At which biaxial strain in the (0001) plane does the volume per atom of Si2GeSn (P31m) reach 23.1 Å³, give or take 0.1 Å³? Calculations with PBEsol in the unnamed code can answer that. Only -3, -2, -1 and 0 % are available as settings for the runs.

At 0 %, the first calculation comes out at 23.9 Å³. The value so far is too high. Since stretching a crystal usually gives it more volume, the next setting to try is -2 %, which gives 23.1 Å³. With this result inside the tolerance, the search is complete after two runs.